The task in this entry is to find, among 9 crystals that contain bismuth, one whose maximum zone-centre phonon frequency without LO shift is 310 cm⁻¹ within 20 cm⁻¹. Each candidate is calculated separately with r2SCAN in the unnamed code. Earlier calculations give the following values of volume per atom for the candidates.

```
candidate          volume per atom (Å³)
LaIn2BiO6 (R32)                  13.976
Ba2TaBiO6 (Fm-3m)                15.933
Cd2Ag3BiO6 (C2/m)                15.697
Cd2Bi (P6/mmm)                   26.375
In2BiAs (I-42d)                  33.132
K2ZnCdBi2 (P-6m2)                35.639
BaSrBiCl (P4/mmm)                38.379
Na3Bi (Fm-3m)                    27.497
Li3Bi (Fm-3m)                    18.809
```

For crystals that contain bismuth, earlier results show that a lower maximum zone-centre phonon frequency without LO shift mostly comes with a larger volume per atom. This guides my choice among the candidates.

The first candidate is Ba2TaBiO6, and its maximum zone-centre phonon frequency without LO shift comes out as 809 cm⁻¹. Too high. I therefore pick In2BiAs, whose volume per atom is larger at 33.132 Å³, and obtain 206 cm⁻¹. A linear estimate from the last two results places the target near a volume per atom of 30.166 Å³. The closest remaining candidate is Na3Bi (27.497 Å³). It gives 161 cm⁻¹. The result for Na3Bi moved away from the target, against the rule of thumb, so volume per atom is not all that counts. I continue the search. To bring the value up I take Li3Bi, whose volume per atom of 18.809 Å³ is smaller. It yields 315 cm⁻¹. This is the crystal I was looking for.